At which biaxial strain in the (0001) plane does the volume per atom of SiSn3 (P3m1) come to 30.7 Å³, within 0.1 Å³? We answer this with calculations using PBE in Quantum ESPRESSO. Runs are possible only at -3, -2, -1 and 0 %, and the search therefore stays within this set.

Starting at 0 %, we find 32.1 Å³. So far the value is too high. We know that stretching a crystal usually gives it more volume. The next run therefore uses −1 % and returns 31.6 Å³. A linear estimate from the last two runs places the target near −2.8 %. We run at −3 %, the closest setting available, and obtain 30.8 Å³. This lies within the tolerance, and the search ends after three runs.